# Finding the strain along [0001] under uniaxial stress at which In2SeS (R3m) reaches a target minimum direct gap

We seek the strain along [0001] under uniaxial stress at which the minimum direct gap of In2SeS (R3m) reaches 0.99 eV within 0.01 eV, using calculations with HSE06@PBE in GPAW. Prior to these calculations, the structures were relaxed with PBE+D3(BJ). The accessible settings are limited to -1.5, -0.75, 0, +0.75 and +1.5 %.

Starting at -0.75 %, the result is 1.05 eV. This is too high, and one run does not show which way to go, so a second run is made at 0 %. It gives 1.11 eV. From a straight line through the last two results, the target lies at about -1.50 %. We run at -1.5 %, the nearest setting available, and obtain 0.99 eV. The result matches the target of 0.99 eV within tolerance, and no further runs are needed.